At which pressure does the band gap of H8C13 (P-1) hit 0.469 eV, within 0.020 eV? We find out by running SCC-DFTB+LJ calculations in DFTB+. We did not relax the structures in this step. That had already been done with r2SCAN+D3(BJ). The choice is restricted to the settings we can actually run, which are 0, 0.5, 1, 1.5 and 2 GPa.

The first run, at 0.5 GPa, gives 0.568 eV.

Too high so far. One run is not enough to know which way to go, so a second one at 1.5 GPa follows, giving 0.481 eV.

The search ends here, since this is within the tolerance. Total: two runs.